### Matching an electron affinity within films that contain aluminium

Among 12 films that contain aluminium, one with an electron affinity of 4.2 eV (tolerance 0.1 eV) is wanted. Candidates are calculated singly with HSE06 in VASP 6.6.1. For each candidate, the band gap is already known from previous calculations:

```
candidate          crystal structure    film  band gap (eV)
ZnAlSbTe(11-20)                  R3m   8.7 Å            1.9
AlCdAsSe(11-20)                  R3m   8.2 Å            2.4
ZnAl4As4Se(11-20)                R3m   4.0 Å            2.7
Al4Sb2AsP(010)                    Cm   8.3 Å            1.6
GaAlSb2(110)                   I-42d   8.7 Å            1.2
SrAlGaSe4(100)                P4/nbm   3.8 Å            3.4
Al2BAs3(010)                    Imm2   5.7 Å            0.7
Al2Ga3SbP4(11-20)                R3m   7.9 Å            1.5
SrAlGaS4(101)                 P4/nbm   9.2 Å            3.6
Li3AlGa2O6(010)                   Cm  13.8 Å            3.3
AlCuO2(10-10)               P6_3/mmc  12.3 Å            2.9
AlInAs2(11-20)                  P3m1  16.6 Å            1.7
```

Previous results for films that contain aluminium show band gap and electron affinity moving in opposite directions in most cases, with a larger band gap usually paired with a smaller electron affinity. This guides the selection. The search begins with ZnAlSbTe(11-20), whose electron affinity is 3.5 eV. Since the value is too low, we choose Al2BAs3(010), whose band gap is smaller at 0.7 eV. The result is 4.2 eV. This crystal matches the target of 4.2 eV, and the search ends after two runs.